Among 8 sheets that contain yttrium, one with a minimum direct gap of 1.65 eV (tolerance 0.20 eV) is sought. Each candidate is calculated in turn at the PBE level in CP2K. Values of mean nearest-neighbour distance for each candidate, from earlier calculations, are listed below.

| candidate | mean nearest-neighbour distance (Å) |
|---|---|
| YClO | 2.51 |
| Y2Te2Se | 2.99 |
| LaYGeI2 | 3.10 |
| YCl3 | 2.65 |
| Y2Te2S | 2.96 |
| YGe2SbS5 | 2.70 |
| LuYCl6 | 2.61 |
| YBiI6 | 3.06 |

In earlier results for sheets that contain yttrium, mean nearest-neighbour distance and minimum direct gap mostly change in opposite directions. Candidates are chosen accordingly.

1. For YCl3, the first candidate, the calculated minimum direct gap is 5.06 eV.
2. Too high. Moving to a larger mean nearest-neighbour distance, the next run is Y2Te2Se (mean nearest-neighbour distance 2.99 Å), with a result of 1.63 eV.

This meets the target of 1.65 eV, so the search ends with this crystal after two runs.